Calculations with MACE-MPA-0+D3(BJ) (MACE 0.3.16) were run on one candidate after the other to find which of 14 crystals of four elements has a mean nearest-neighbour distance of 2.6481 Å, with a tolerance of 0.0400 Å. Each candidate's mean atomic mass, known before the search, is shown below.

```
candidate	structure	mean atomic mass (u)
Cd7HgTe2S6	P3m1	90
Mg2CdSn5O8	Pm	55
CdBiBrO2	P2_1/m	87
Sb8Te5SeS6	Pm	94
Zn2GeSn2O8	C2/m	44
SrAl2B2O7	R32	23
Al2GaInO6	P-6m2	33
La3YAl4O12	Im-3m	40
ZrHfGe2O8	I-4	45
YSc2Al2N5	R3m	30
YCuSeO	P4/nmm	62
Ca2ZrTiO6	P4/mmm	32
As4Te4SeS	P2/m	92
CsLuS2O8	C2/m	42
```

The choice of candidates was guided by earlier results for crystals of four elements, in which those with a higher mean atomic mass mostly show a larger mean nearest-neighbour distance. For Al2GaInO6, the first candidate, the result is 1.9835 Å. Since the value falls short, a candidate with a higher mean atomic mass comes next. That is CdBiBrO2 (87 u), which gives 2.3019 Å. Below target. Next is Sb8Te5SeS6, chosen for its higher mean atomic mass (94 u), with the result 2.6690 Å. Because this result lies within the tolerance, this crystal is the one sought, identified after three runs.